Searching crystals of the Cu3Au type for a target Young's modulus

Which of 9 crystals of the Cu3Au type has a Young's modulus of 30.39 GPa, within 4.00 GPa? I calculate the Young's modulus with CHGNet 0.3.0 in the chgnet package, one candidate at a time. Earlier calculations provide the mean nearest-neighbour distance for each candidate, as follows.

<table>
<tr><th>candidate</th><th>mean nearest-neighbour distance (Å)</th></tr>
<tr><td>NbIr3</td><td>2.7822</td></tr>
<tr><td>Mg3Al</td><td>3.0894</td></tr>
<tr><td>NbRh3</td><td>2.7639</td></tr>
<tr><td>ZnAg3</td><td>2.8977</td></tr>
<tr><td>Ni3Ge</td><td>2.5233</td></tr>
<tr><td>ZnPt3</td><td>2.7815</td></tr>
<tr><td>LuIn3</td><td>3.2585</td></tr>
<tr><td>Fe3Ge</td><td>2.5463</td></tr>
<tr><td>Ru3Mo</td><td>2.7287</td></tr>
</table>

For crystals of the Cu3Au type, a larger mean nearest-neighbour distance has mostly gone with a lower Young's modulus in earlier results, and this guided my choice.

Starting with Fe3Ge, I obtain a Young's modulus of 57.83 GPa. Too high, so next comes Ru3Mo with a larger mean nearest-neighbour distance of 2.7287 Å, giving 100.38 GPa. The result for Ru3Mo moved away from the target, against the rule of thumb, so the mean nearest-neighbour distance is not all that counts. I continue the search. To bring the value down, I pick Mg3Al, with a larger mean nearest-neighbour distance (3.0894 Å), and get 27.91 GPa. So this crystal is the one I was looking for, found after three runs.